**A search over share of Al replaced by In for a target lattice parameter a in AlN (wurtzite)**

The question is at which share of Al replaced by In the lattice parameter a of AlN (wurtzite) reaches 3.22 Å, within 0.02 Å. We answer it with MACE-MPA-0 calculations in MACE. No settings other than 0, 25, 50, 75 and 100 % can be used for a run.

At 100 %, the first calculation gives 3.59 Å. Because the opening run was made at an extreme setting and already gave a value that is too high, the search can only move in one direction. We continue with 75 %, which yields 3.47 Å. Drawing a straight line through the last two results, we expect the target near 23 %. The closest setting we can use is 25 %. It gives 3.22 Å. With this, the target of 3.22 Å is met within the tolerance, and the search stops.